At which pressure does the volume per atom of Ge2C (P3m1) reach 14.38 Å³? A deviation of 0.04 Å³ is allowed. The runs use PBEsol in GPAW. The settings at which a calculation may be performed are restricted to 0, 2, 4 and 6 GPa.

Start at 0 GPa. The result is 14.92 Å³. So far the result was too high. It is known that pressure lowers the volume per atom. That pointed to 2 GPa as the next setting. The run gave 14.62 Å³. A straight line through the last two runs reaches the target at about 3.6 GPa. The nearest available setting is 4 GPa. It gives 14.39 Å³. This is within the tolerance. The search ends here.